Matching a target minimum direct gap within crystals of four elements

Using LAK in VASP, I calculate the minimum direct gap of one candidate at a time, looking among 11 crystals of four elements for a value of 0.95 eV within 0.10 eV. Structures had been relaxed with PBEsol prior to these runs. For guidance, here is the mean atomic mass of each candidate, known beforehand.

| candidate | structure | mean atomic mass (u) |
|---|---|---|
| RbMg4ScAs4 | P2/m | 52.7 |
| Al4GaInN6 | Cm | 31.4 |
| BaLi4Se2I2 | P4/mmm | 64.1 |
| InAgTeS | I2_12_12_1 | 95.6 |
| Ba3ZrHfO7 | I4mm | 66.1 |
| ScAl2InO6 | P-3m1 | 31.0 |
| ZrTi2Pb3O9 | P4mm | 63.5 |
| HfTi2Pb3O9 | P4/mmm | 69.3 |
| Rb4TiPtBr12 | P-3m1 | 85.8 |
| Sr2ZrTiO6 | I4/m | 41.0 |
| Ga2InSb2P | I-4m2 | 88.1 |

Guide for the choice: in earlier results for crystals of four elements, crystals with a higher mean atomic mass have mostly had a smaller minimum direct gap.

The first candidate is Ba3ZrHfO7, and its minimum direct gap comes out as 4.11 eV. Above the target, so the next candidate should have a higher mean atomic mass. InAgTeS, at 95.6 u, gives 0.92 eV. This crystal meets the target, which ends the search after two runs.